Which biaxial strain in the (001) plane brings the volume per atom of CoPd3Si3Ge (Pm) to 13.72 Å³? We accept results within 0.02 Å³. Each run is done with VASP at the LDA level. Runs are only possible at -1, 0, +1 and +2 %.

The search begins at 0 %, with a result of 13.83 Å³. So far the result is too high. From physics, stretching a crystal usually gives it more volume. The next setting is chosen on the side this points to. −1 % gives 13.71 Å³. This value is close enough to the target of 13.72 Å³. The search took two runs. If exactly 13.72 Å³ is needed, interpolation points to about −0.92 %.